The task is to find, among 12 crystals that contain oxygen, one whose band gap is 0.9 eV, within 0.1 eV. I calculate candidates one by one with revTPSS in VASP. These values use structures that I first relax with HSE06. For each candidate, the mean atomic mass is already known. The table gives it.

| candidate | mean atomic mass (u) |
|---|---|
| ZnGeO3 (R-3) | 37 |
| ZrHfTi2O8 (Cmmm) | 41 |
| SiO2 (P6_222) | 20 |
| Ca4Bi2O (I4/mmm) | 85 |
| Ba2Sc3GaO8 (P3) | 43 |
| ZrO2 (Pca2_1) | 41 |
| LaAlCu2O4 (C2/m) | 45 |
| ZnSnO3 (I4/mcm) | 46 |
| SrSnO3 (I4/mcm) | 51 |
| SrCaTi2O6 (P4/mmm) | 32 |
| MgGeO3 (R-3) | 29 |
| YCuO2 (R-3m) | 46 |

I let earlier results for crystals that contain oxygen guide the choice. In those, the band gap is mostly smaller where the mean atomic mass is higher.

First comes ZrO2. Its band gap is 4.0 eV. That is too high, so I take a crystal with a higher mean atomic mass next: Ca4Bi2O, whose mean atomic mass is 85 u. It gives 0.9 eV. This lies within the tolerance, so the search ends with this crystal after two runs.